Among 11 crystals of space group Amm2 that contain oxygen, we look for a band gap of 2.540 eV, within 0.100 eV. Calculations with PBE in VASP 6.6.1 handle one candidate at a time. Each candidate's formation energy is already known from past calculations. The table gathers them in one place.

```
candidate	formation energy (eV/atom)
CsHf2AlS5O	-1.494
MgTa2SnO8	-2.317
MgGeO2	-1.724
NaLaRu2O6	-1.688
RbHf2AlS5O	-1.507
ZrCo2WO8	-1.702
KHf2AlS5O	-1.511
RbTaO3	-2.581
RbLiTa2O6	-2.605
KScTi2O6	-2.901
Zn4Se3O	-0.738
```

The choice of candidates draws on a trend seen in crystals of space group Amm2 that contain oxygen. There, a higher formation energy mostly goes with a smaller band gap. The first calculation is for RbTaO3. It yields 2.406 eV. The result falls short. We turn to a crystal with a lower formation energy: RbLiTa2O6, at -2.605 eV/atom. Its result is 2.521 eV. The result falls within the tolerance. This is the crystal the search set out to find.